At which biaxial strain in the (001) plane does Ta5NbSb2 (P-4m2) reach an in-plane stress of -3.65 GPa, to within 0.80 GPa? This is settled by PBE calculations run in CP2K. Only -2, -1, +1 and +2 % are available as settings for the runs.

Run 1, at +2 %, comes out at 7.11 GPa. Because more stretching needs more tensile stress, a value that is too high means stepping toward +1 %. Result: 3.72 GPa. The target should fall at about -1.2 %, going by a straight line through the last two runs. -1 % is the nearest available choice and gives -4.06 GPa. This meets the tolerance. Search finished.